For ZnCd3Se4 (Pm), the question is what pressure gives a minimum direct gap of 0.66 eV, within 0.01 eV. Runs at different settings were calculated in VASP 6.6.1 with PBEsol. Only a fixed set of settings is available for the runs, namely 0, 2, 4 and 8 GPa.

The search starts at 0 GPa, where the result is 0.59 eV. Since the first result was too low and it came from the setting at the very end of the range, the search had to move in the only direction left. This led to 4 GPa, which gave 0.72 eV. A linear estimate from the last two runs gives about 2.2 GPa. The next run is therefore made at 2 GPa, the nearest available setting, and gives 0.66 eV. With this value inside the tolerance, the search is finished.

The table below lists all the runs described above, in the order in which they were made.

```
pressure (GPa),minimum direct gap (eV)
0,0.59
4,0.72
2,0.66
```